**Lattice parameter a across crystals with the rock-salt structure that contain sulfur**

Which of 11 crystals with the rock-salt structure that contain sulfur has a lattice parameter a of 5.8877 Å, within 0.0300 Å? Candidates are calculated one at a time with SCAN in GPAW.

Known mean atomic mass for all candidates:

| candidate | mean atomic mass (u) |
|---|---|
| SrS | 60 |
| CdS | 72 |
| ZnS | 49 |
| ScS | 39 |
| CaS | 36 |
| PbS | 120 |
| GeS | 52 |
| YS | 60 |
| LaS | 85 |
| SnS | 75 |
| MgS | 28 |

Earlier results for crystals with the rock-salt structure that contain sulfur show that those with a higher mean atomic mass mostly have a larger lattice parameter a. This guides the choice among the candidates.

Starting with MgS, the result is 5.1979 Å.

Since this falls short, a candidate with a higher mean atomic mass is chosen: LaS (85 u), which returns 5.8856 Å.

That matches the target within tolerance, and the search ends with this crystal.